The aim of this search is to find which of 16 crystals that contain cobalt has a density of 14.90 g/cm³, within 0.40 g/cm³. The density is calculated for one candidate at a time with PBE in the unnamed plane-wave code. The search can draw on the mean atomic mass, which is known for each candidate and listed below.

| candidate | mean atomic mass (u) |
|---|---|
| FeCo (CsCl type) | 57.4 |
| Co2Si (Pnma) | 48.7 |
| CoAu (R-3m) | 128.0 |
| Co2Br (P4/nmm) | 65.9 |
| Co7W6 (R-3m) | 116.6 |
| AlCo (P4/mmm) | 43.0 |
| CoSiGe3 (P6/mmm) | 61.0 |
| CoH4 (R-3m) | 12.6 |
| Al3CoNi2 (P4/mmm) | 42.9 |
| Co2Ru (antifluorite) | 73.0 |
| CoSbH4 (P6/mmm) | 30.8 |
| CrCo2 (P4/nmm) | 56.6 |
| Na4MgCo2O6 (P1) | 25.4 |
| CoNi3Si8 (P4/mmm) | 38.3 |
| Al4Co3Ni (Pmmm) | 42.9 |
| Mg3Co2C (P4/mmm) | 33.8 |

Within crystals that contain cobalt, earlier results suggest that the density is mostly higher where the mean atomic mass is higher. The candidates are chosen with this in mind. The search started from Al4Co3Ni, for which the calculated density is 6.06 g/cm³. As the value is too low, the search moved to a higher mean atomic mass, taking Co7W6 (116.6 u). The outcome was 15.11 g/cm³. This identifies the crystal sought, and no further candidates need to be examined.